To find the pressure at which C (R-3m) has a volume per atom of 8.482 Å³ (within 0.030 Å³), calculations were run with rev-vdW-DF2 using VASP. The data set contains runs for 0, 1, 2, 3 and 4 GPa, and for no other settings.

Starting at 0 GPa, the calculation gives 9.013 Å³. We know that pressure lowers the volume per atom. With the value so far too high, the next run is placed at 1 GPa. It gives 8.791 Å³.

A straight line through the last two runs reaches the target at about 2.4 GPa. The nearest available setting is 2 GPa, which gives 8.617 Å³. The last two runs define a straight line that meets the target at about 2.8 GPa. The nearest setting available is 3 GPa, where the calculation gives 8.472 Å³. With 8.472 Å³ at 3 GPa, the target of 8.482 Å³ is reached after four runs.